Task: find the pressure at which GaAlN2 (P3m1) has a minimum direct gap of 4.595 eV (tolerance 0.020 eV). Method: HSE06@PBE, in GPAW. The crystal structures were relaxed beforehand with PBEsol. Given: calculations can be carried out at 0, 3, 6, 9 and 12 GPa and at no intermediate or further setting.

First result, at 0 GPa, is 4.218 eV. The starting setting was at one end of the range, and it fell short. Hence only settings on the opposite side are left, and 6 GPa is tried next, giving 4.469 eV. The last two runs, joined by a straight line, put the target near 9.0 GPa. Run at 9 GPa, the closest available: 4.588 eV. This is close enough to the target, and the search ends here after three runs.